## A chosen Fermi velocity sought among crystals that contain silver

It was to be found which of 10 crystals that contain silver reaches a Fermi velocity of 2.26 ×10⁵ m/s, within 0.40 ×10⁵ m/s. For this, the candidates were calculated one at a time with AM05, using SIESTA 5.4.2. All structures used here had first been relaxed with PBEsol. Below, each candidate is given with its mean atomic mass, which was known in advance.

| candidate | mean atomic mass (u) |
|---|---|
| AgSn (WC type) | 113.29 |
| InAg (WC type) | 111.34 |
| Co2NiAg (I4/mmm) | 71.11 |
| CrAgTe2 (P-3m1) | 103.77 |
| AlAg (WC type) | 67.43 |
| InAgBi (Imm2) | 143.89 |
| AgRu (WC type) | 104.47 |
| CoAg (WC type) | 83.40 |
| InFeAgPd (F-43m) | 96.24 |
| AgRu (Cmmm) | 104.47 |

Among crystals that contain silver, earlier results indicate that the Fermi velocity is mostly higher where the mean atomic mass is higher. This served as a guide in the search. First, CoAg was calculated, with a result of 2.83 ×10⁵ m/s. The result exceeded the target, and Co2NiAg, whose mean atomic mass was 71.11 u, was chosen for its lower mean atomic mass. It gave 2.52 ×10⁵ m/s. This agrees with the target of 2.26 ×10⁵ m/s within the tolerance, and the search was concluded with this crystal. In total, two runs were made.